The aim is to find the uniaxial strain along z that gives CdSe (wurtzite) a pressure of 1.42 GPa, to within 0.06 GPa. Runs with PBE in the unnamed code settle the question. Runs are available only at the following settings: -3, -2.4, -1.8, -1.2 and -0.6 %.

At -0.6 %, the starting point, the result is 0.28 GPa. Going to -1.2 % is the natural next step, because the value is too low and stretching a crystal lowers the pressure in it. The run at -1.2 % gives 0.56 GPa.

A linear estimate based on the last two runs suggests -3.04 %. Since -3 % is the nearest setting available, that is where the next run goes. It gives 1.45 GPa. That falls within the tolerance, which completes the search in three runs.